For Te (P3_121), the bulk modulus depends on the share of Te replaced by Se. Runs with PBE+D3(BJ) in the unnamed code find the share of Te replaced by Se that gives 27.6 GPa, within 0.4 GPa. Runs are possible only at 0, 8.3, 41.7, 75 and 100 %.

Start at 75 %. The run gives 28.7 GPa. The value is too high. One run does not show the direction. A second run at 8.3 % gives 33.9 GPa. From the last two runs, a straight line puts the target at about 89.1 %. At 100 %, the closest setting, the run gives 27.3 GPa. This is close enough. The search stops.